At which pressure does the minimum direct gap of AlB7N8 (Cm) reach 2.01 eV, within 0.02 eV? Calculations with PBE+D3(BJ) in VASP answer this. Runs can only be done at 0, 1, 2 and 4 GPa. Nothing in between is available.

We start at 0 GPa and obtain 2.07 eV. With the first run at an extreme setting giving too high a value, there was only one way to go, and 1 GPa was run next, giving 1.98 eV. Settings 0 GPa and 1 GPa are neighbours, and their results enclose 2.01 eV. Both miss the tolerance. The best available choice is 1 GPa, giving 1.98 eV, while a straight line between the two results crosses the target at about 0.7 GPa.